**How to screen crystals of space group Fmmm for a target lattice parameter c**

This search goes through 9 crystals of space group Fmmm to find one with a lattice parameter c of 13.245 Å, within 0.100 Å. The lattice parameter c is calculated with vdW-DF-cx in SIESTA 5.4.2, one candidate at a time. The mean atomic mass of each candidate is already known, as listed in the table below.

\begin{tabular}{lr}
\hline
candidate & mean atomic mass (u) \\
\hline
Co7Rh & 64.43 \\
NbMo2 & 94.94 \\
Rb2Ni3S4 & 52.81 \\
ReMo2 & 126.04 \\
WMo2 & 125.25 \\
CoMo2 & 83.61 \\
Co7Pd & 64.87 \\
In2TeSe & 109.05 \\
Co7Ir & 75.59 \\
\hline
\end{tabular}

Among crystals of space group Fmmm, those with a higher mean atomic mass have mostly shown a larger lattice parameter c in earlier results. That rule guides the choice here. First on the list is CoMo2, which gives a lattice parameter c of 11.849 Å. Because the result is too low, we choose In2TeSe, whose mean atomic mass of 109.05 u is higher. Its result is 11.690 Å. Contrary to expectation, In2TeSe moved the result away from the target. The mean atomic mass alone does not decide the outcome, and the search goes on. Because the result is too low, we choose ReMo2, whose mean atomic mass of 126.04 u is higher. Its result is 13.272 Å. That value is close enough to the target of 13.245 Å, and this crystal is the one the search was after. It took three runs.